Calculations with PBE, run in VASP, are made one candidate at a time to find which of 16 point defects in crystals that contain tin reaches a substitution energy of 4.0 eV, within 0.2 eV.

Earlier calculations give the change in volume per atom for every candidate, as shown in the table.

| candidate | crystal structure | defect | change in volume (%) |
|---|---|---|---|
| Si8Ge3Sn | P3m1 | P-doped, cell of 36 atoms | −0.14 |
| GeSnO4 | P2/c | Bi-doped, cell of 24 atoms | 6.89 |
| LiSn2SbO6 | R3 | In-doped, cell of 30 atoms | −0.63 |
| Si2SnO6 | C2 | Al-doped, cell of 36 atoms | −0.14 |
| SiGe2Sn | R3m | Ga-doped, cell of 28 atoms | −0.01 |
| Si3GeSn2N8 | Pm | Sb-doped, cell of 28 atoms | 5.80 |
| Si4GeSnC4 | P3m1 | B-doped, cell of 30 atoms | 1.57 |
| Si7Sn | P-4m2 | Ga-doped, cell of 32 atoms | 0.47 |
| CdSnP2 | R3m | Bi-doped, cell of 28 atoms | 1.23 |
| Ba2TaSnO6 | P4/mmm | Sb-doped, cell of 40 atoms | 1.08 |
| Cs2SnI4Br2 | I4/mmm | Cl-doped, cell of 36 atoms | −0.35 |
| Rb4Au7Sn2 | R-3m | K-doped, cell of 26 atoms | −0.34 |
| Mg2SiSnN4 | C2 | Bi-doped, cell of 32 atoms | 1.80 |
| Cs4SnS4 | P-43m | N-doped, cell of 36 atoms | 2.33 |
| GeSn2Te2S | P3m1 | Bi-doped, cell of 24 atoms | 2.40 |
| Ba2SnO4 | I4/mmm | Ga-doped, cell of 35 atoms | −1.08 |

Earlier results indicate that, for point defects in crystals that contain tin, the substitution energy is mostly higher where the change in volume per atom is larger. The choice of candidates follows this pattern.

Calculating Ga-doped SiGe2Sn first gives a substitution energy of −0.3 eV.

The result lies below the target. The next candidate therefore has a larger change in volume per atom: Sb-doped Si3GeSn2N8, at 5.80 %, which gives 4.9 eV.

Too high. A smaller change in volume per atom should help, so N-doped Cs4SnS4 (2.33 %) comes next and yields 4.1 eV.

This crystal is the one that was looked for, and the search ends here.